## Y2MgGe2 (P4/mbm): finding the biaxial strain in the (100) plane that gives a chosen strain normal to the plane

The task is to find the biaxial strain in the (100) plane that gives Y2MgGe2 (P4/mbm) a strain normal to the plane of -1.448 %, to within 0.200 %. The strain normal to the plane is calculated with PBEsol in VASP 6.6.1. Calculations can be run only at the settings -3, -1.5, +1.5 and +3 %.

At -3 %, the calculation yields 2.304 %.

The value so far is too high. It is known that a crystal that is stretched in a plane usually gets thinner across it. The next setting is therefore -1.5 %, on the side this points to. It gives 1.100 %.

A straight line through the last two runs reaches the target at about +1.7 %. The nearest available setting is +1.5 %, and it gives -1.023 %.

The value moved toward the target without reaching it. We therefore go on to +3 %, which yields -1.978 %.

The search ends without a setting that meets the tolerance. The target of -1.448 % is bracketed by the results for +1.5 % and +3 %, which are neighbours. Of these, +1.5 % comes closest, with -1.023 %. Between the two results, a straight line meets the target near +2.2 %.

The following table gathers the runs just described. Their order is the order of execution.

| strain (%) | normal strain (%) |
|---|---|
| -3 | 2.304 |
| -1.5 | 1.100 |
| 1.5 | -1.023 |
| 3 | -1.978 |